**Mean nearest-neighbour distance of BaAu2PbO4 (C2/m) as a function of thickness of a film with (010) faces**

Calculations with SevenNet-l3i5, carried out in SevenNet, are used to find the thickness of a film with (010) faces that brings the mean nearest-neighbour distance of BaAu2PbO4 (C2/m) to 2.115 Å, within 0.001 Å. Of all possible settings, only 3.8, 5.7, 7.6 and 9.5 Å are covered by calculations.

At 7.6 Å, the starting point, the result is 2.110 Å. Too low, and with only one point the trend is unknown. A run at 9.5 Å gives 2.115 Å. Here the result is close enough to 2.115 Å to fall within the tolerance, which ends the search.